The study seeks the shear strain between [110] and [001] at which Si2C3 (I-4m2) has a band gap of 1.352 eV, within 0.005 eV. We run PBE in CP2K 2026.2 to find it. Runs are available at 0, +1.8, +3.6 and +5.4 % and at no other setting.

The search begins at 0 %, which gives 1.361 eV. The opening run at the edge of the range returns a value above the target. That leaves settings on one side only, and +3.6 % comes next, with a result of 1.302 eV. With the target between the values at 0 % and +3.6 %, we try +1.8 %, between the two, and get 1.349 eV. The result lies within the tolerance, which ends the search after three runs. Exactly 1.352 eV would follow, by interpolation between the runs, at about +1.35 %.

All runs described so far appear below, listed in the order of execution.

```
strain (%)  band gap (eV)
0                   1.361
3.6                 1.302
1.8                 1.349
```